Adjustment of share of Ta replaced by Sb toward a set distance to the site's neighbours for Ta2O5 (Pmmn)

This search sought the share of Ta replaced by Sb giving Ta2O5 (Pmmn) a distance to the site's neighbours of 1.992 Å, within 0.001 Å. All runs used r2SCAN with the unnamed code. Runs were possible only at 0, 6.25, 12.5 and 25 %.

The search started at 25 %, which gave 1.977 Å. The search opened at an extreme setting. The value there was under the target, so the next run moved inward to 6.25 %, which yielded 1.979 Å. The result moved toward the target but fell short. A run further on, at 0 %, gave 1.992 Å. That met the target of 1.992 Å within the tolerance, which closed the search.

The table below records every run from this study in the order it was carried out.

```
share replaced (%)  mean distance to neighbours (Å)
25                                            1.977
6.25                                          1.979
0                                             1.992
```